Task: find which of 13 crystals of space group P1 has a band gap of 2.59 eV, within 0.20 eV. Band gap calculated one candidate at a time with PBEsol in Quantum ESPRESSO.

Earlier calculations give the following formation energy for the candidates.

\begin{tabular}{lr}
\hline
candidate & formation energy (eV/atom) \\
\hline
Al10GaInP6N6 & -0.63 \\
SiGeN2O & -1.20 \\
Li3AgC2O6 & -1.63 \\
La3Y3TaNbO14 & -3.46 \\
Y2Sc6AlGaN10 & -1.69 \\
Sc2Al2GaInN6 & -1.06 \\
AlGaIn4P6 & -0.29 \\
ZnCu2GeS4 & -0.48 \\
K2Li8TaNbO10 & -2.31 \\
CsAlSiO4 & -2.80 \\
Si6Ge3Sn2C & 0.19 \\
Mg4Zr2SiGeN8 & -1.09 \\
Ga5SbAs2N2 & -0.19 \\
\hline
\end{tabular}

Among crystals of space group P1, those with a higher formation energy have mostly had a smaller band gap in earlier results, so the search uses formation energy as a guide.

1. Run 1, SiGeN2O: band gap 3.75 eV.
2. Above target. The next candidate, ZnCu2GeS4, has a higher formation energy of -0.48 eV/atom and returns 0.31 eV.
3. Linear estimate: formation energy about -0.96 eV/atom. Closest remaining candidate Sc2Al2GaInN6 (-1.06 eV/atom): 1.99 eV.
4. From the last two results, linearly, target at formation energy ≈ -1.27 eV/atom. Mg4Zr2SiGeN8 comes closest with -1.09 eV/atom and gives 2.65 eV.

Accepted as the crystal looked for. Total: four runs.